At which biaxial strain in the (0001) plane does the mean nearest-neighbour distance of Co2Ni2Pt (R-3m) reach 2.461 Å, within 0.001 Å? Calculations with PBEsol in VASP should answer this. Calculations can be done at -0.8, 0, +0.8 and +1.6 % and at no other setting.

The search begins at 0 %, with a result of 2.455 Å. So far the result is too low. We know that stretching a crystal usually moves its atoms apart. That points to +0.8 %, which gives 2.458 Å. A straight line through the last two runs reaches the target at about +1.60 %. The nearest available setting is +1.6 %, which gives 2.461 Å. Good enough. The search is finished.